### MgHgI4 (P-4m2): setting the volume per atom through the choice of biaxial strain in the (001) plane

The aim was a volume per atom of 40.24 Å³ for MgHgI4 (P-4m2), to within 0.04 Å³, by adjusting the biaxial strain in the (001) plane. The calculations used PBE+D3(BJ) in VASP 6.6.1. It should be said that the calculations are restricted to -1.5, -0.75, 0, +0.75 and +1.5 %.

At 0 %, the calculation gives 39.85 Å³.

Because stretching a crystal usually gives it more volume, and the current value is too low, the appropriate next step is +1.5 %. The run there gives 40.22 Å³. That is close enough to the target of 40.24 Å³, and the search concludes after two runs.